We calculate the mean nearest-neighbour distance of Al2Ga2AsP3 (Pm) with rSCAN in GPAW 26.7.0 at several values of the biaxial strain in the (100) plane until it equals 2.391 Å within 0.001 Å. Runs can be made at 0, +1.2, +2.4 and +3.6 % only.

The first run, at +2.4 %, gives 2.395 Å. So far the value is too high, and stretching a crystal usually moves its atoms apart. This points to +1.2 %, giving 2.391 Å. This lies within the tolerance. Done after two runs.